Find which of 9 crystals that contain titanium has a lattice thermal conductivity at 300 K within 0.30 W/(m K) of 7.11 W/(m K). Each candidate is calculated in turn, using PBEsol in the unnamed code. We begin with the Debye temperature of each candidate, known from earlier calculations.

\begin{tabular}{lrr}
\hline
candidate & structure & elastic Debye temperature (K) \\
\hline
Ba3TiSn2O9 & P-3m1 & 531 \\
SrTi2PbO6 & Pmm2 & 472 \\
HfTiO4 & Pmc2\_1 & 295 \\
CaTi2PbO6 & Pmm2 & 371 \\
TiO2 & Pbcn & 693 \\
Ba3Zr2TiO9 & P-3m1 & 554 \\
TiO2 & P2\_1/c & 734 \\
MgTiO3 & R3c & 709 \\
ZrTiO4 & Pmc2\_1 & 342 \\
\hline
\end{tabular}

For crystals that contain titanium, earlier results show the lattice thermal conductivity at 300 K is mostly higher where the Debye temperature is higher. That points the way. Starting with SrTi2PbO6, the calculated lattice thermal conductivity at 300 K is 3.34 W/(m K). Below target, so the next candidate has a higher Debye temperature. This is TiO2 (Pbcn), at 693 K, giving 7.15 W/(m K). That matches the target within the tolerance, and the search is complete after two runs.